Search for the biaxial strain in the (0001) plane that yields a target mean nearest-neighbour distance in C (P6_3/mmc)

The biaxial strain in the (0001) plane at which the mean nearest-neighbour distance of C (P6_3/mmc) reaches 1.437 Å, within 0.003 Å, is determined from GFN1-xTB calculations performed with tblite. Runs could be performed at -1.2, 0, +1.2 and +2.4 % only.

A value of 1.402 Å results from the initial calculation at −1.2 %. The current value was too low. Given that stretching a crystal usually moves its atoms apart, a run at +1.2 % was carried out, and 1.436 Å was found. The tolerance is therefore satisfied, and the search was completed after two runs.